## Tuning the density of InAu10Bi (C2) by biaxial strain in the (100) plane

At what biaxial strain in the (100) plane is the density of InAu10Bi (C2) equal to 17.588 g/cm³, within 0.010 g/cm³? PBEsol calculations in VASP 6.6.1 give the answer. The search is limited to -1.5, -1, -0.5 and 0 %, as runs at other settings are not possible.

The first run, at −1.5 %, gives 17.648 g/cm³. −1 % comes next, because stretching a crystal usually lowers its density and the value so far is too high. It gives 17.582 g/cm³. This is within the tolerance of the target, so the search ends. An interpolation between the runs gives about −1.045 % for exactly 17.588 g/cm³.